There are 10 crystals of space group Imm2 to choose from. We want a mean nearest-neighbour distance of 2.550 Å, with a tolerance of 0.040 Å. VASP 6.6.1 computes one candidate at a time with TPSS.

The following table shows the mean atomic mass for each candidate. These values are known in advance.

```
candidate,mean atomic mass (u)
Ti3Al6CuPt2,63
TaNbN2,75
TiNbVN3,39
Al3P2N,26
Zn3Te2Se,88
Al3As2P,44
SiCO4,17
Zn3Cd4Te7,110
HfSiO4,45
Si2Ge2SnC,55
```

Among crystals of space group Imm2, a higher mean atomic mass mostly goes with a larger mean nearest-neighbour distance. Earlier results show this. We use it to pick the next candidate. The search begins with Si2Ge2SnC. It gives 2.245 Å. Too low. The next candidate needs a higher mean atomic mass. We take TaNbN2, at 75 u. The result is 2.231 Å. This result of TaNbN2 runs against the guide. So the mean atomic mass is not the only thing that counts. We go on with the search. Since the last result is too low, tried Zn3Te2Se (a higher mean atomic mass, 88 u) and got 2.529 Å. This crystal meets the target of 2.550 Å. The search stops here.